Goal: find which of 11 films that contain tantalum has a density of states near the Fermi level of 0.77 states/eV per atom, within 0.03 states/eV per atom. The density of states near the Fermi level is calculated for one candidate at a time with PBEsol in GPAW.

From earlier calculations, mean nearest-neighbour distance for each candidate is as follows.

```json
[
  {"candidate": "Ta2NbIr(110)", "crystal structure": "Heusler", "film": "9.0 Å", "mean nearest-neighbour distance (Å)": 2.69},
  {"candidate": "Ta2AsP(010)", "crystal structure": "Imm2", "film": "6.8 Å", "mean nearest-neighbour distance (Å)": 2.50},
  {"candidate": "Ta2VC3(010)", "crystal structure": "Immm", "film": "6.5 Å", "mean nearest-neighbour distance (Å)": 2.10},
  {"candidate": "TaSiC2(10-10)", "crystal structure": "P6_3mc", "film": "8.3 Å", "mean nearest-neighbour distance (Å)": 1.92},
  {"candidate": "Ta2NbC3(100)", "crystal structure": "C2/m", "film": "20.0 Å", "mean nearest-neighbour distance (Å)": 2.18},
  {"candidate": "TaNbW(001)", "crystal structure": "–", "film": "14 Å, Nb at the surface", "mean nearest-neighbour distance (Å)": 2.74},
  {"candidate": "Ti3Ta(10-10)", "crystal structure": "–", "film": "10 Å, Ta at the surface", "mean nearest-neighbour distance (Å)": 2.75},
  {"candidate": "TaN(11-20)", "crystal structure": "WC type", "film": "8.8 Å", "mean nearest-neighbour distance (Å)": 2.15},
  {"candidate": "TaMn2Al(110)", "crystal structure": "Heusler", "film": "8.4 Å", "mean nearest-neighbour distance (Å)": 2.53},
  {"candidate": "TaSiAs(0001)", "crystal structure": "–", "film": "9 Å, As at the surface", "mean nearest-neighbour distance (Å)": 2.59},
  {"candidate": "TiTaC2(10-10)", "crystal structure": "R-3m", "film": "3.6 Å", "mean nearest-neighbour distance (Å)": 2.06}
]
```

Earlier results for films that contain tantalum show that those with a larger mean nearest-neighbour distance mostly have a higher density of states near the Fermi level. This guides the choice. The first candidate is TiTaC2(10-10). Its density of states near the Fermi level comes out as 0.38 states/eV per atom. That is below the target, so the next candidate should have a larger mean nearest-neighbour distance: Ta2AsP(010), whose mean nearest-neighbour distance is 2.50 Å. It gives 0.53 states/eV per atom. To raise the result, the next crystal has a larger mean nearest-neighbour distance: Ta2NbIr(110), at 2.69 Å. Its calculation gives 0.78 states/eV per atom. The search ends here, with this crystal as the answer.